## TiN (rock salt): the strain along [001] under uniaxial stress required for a specified density

Calculations with PBEsol in Quantum ESPRESSO were used to establish the strain along [001] under uniaxial stress at which TiN (rock salt) attained a density of 5.53 g/cm³, with a tolerance of 0.01 g/cm³. The grid of settings comprised -0.8, 0, +0.8 and +1.6 % only.

Starting at +1.6 %, we obtained 5.47 g/cm³.

Because stretching a crystal usually lowers its density, and the result up to that point was too low, +0.8 % was chosen next. It gave 5.50 g/cm³.

A straight line through the last two runs reached the target at about 0.00 %. The nearest available setting was 0 %, which gave 5.53 g/cm³.

This agreed with the target of 5.53 g/cm³ within the tolerance, and no more runs were needed after three runs.